# Searching over the pressure for a wanted lattice parameter c in NiPd2PtSi4 (Pm)

The question is at what pressure the lattice parameter c of NiPd2PtSi4 (Pm) equals 5.9879 Å, give or take 0.0030 Å. Each run is a PBE calculation in SIESTA. The available settings are 0, 1.5, 3, 4.5 and 6 GPa, and no others.

The first run, at 0 GPa, gives 6.0194 Å. So far the result is too high. We know that pressure usually shortens the lattice parameters. That points to 3 GPa, which gives 5.9865 Å. Good enough. The search is finished. By interpolation between the runs, the exact target of 5.9879 Å would lie at about 2.87 GPa.